Which of 9 crystals that contain arsenic has a minimum direct gap of 0.216 eV, within 0.050 eV? The minimum direct gap is calculated with PBEsol+D3(BJ) in SIESTA, one candidate at a time.

Earlier calculations provide the formation energy for each candidate, as listed in the table.

```
candidate	formation energy (eV/atom)
Al5As2P3 (I-4m2)	-0.45
Ga3As2P (Imm2)	-0.31
AlInSbAs (P-4m2)	-0.11
Al3As2P (Imm2)	-0.42
AlIn2SbAs2 (Imm2)	-0.13
Al5SbAs4 (R3m)	-0.30
Ga4Sb2AsP (Pm)	-0.17
Al4Sb2AsP (Pm)	-0.21
ZnAlAsSe (R3m)	-0.45
```

In earlier results for crystals that contain arsenic, the formation energy and the minimum direct gap mostly move in opposite directions. A higher formation energy thus points to a smaller minimum direct gap. This guides the choice.

The first candidate is Ga3As2P. Its minimum direct gap comes out at 1.062 eV.

Too high. The next candidate should have a higher formation energy. AlInSbAs, at -0.11 eV/atom, gives 0.186 eV.

This crystal meets the target of 0.216 eV. No more candidates need testing.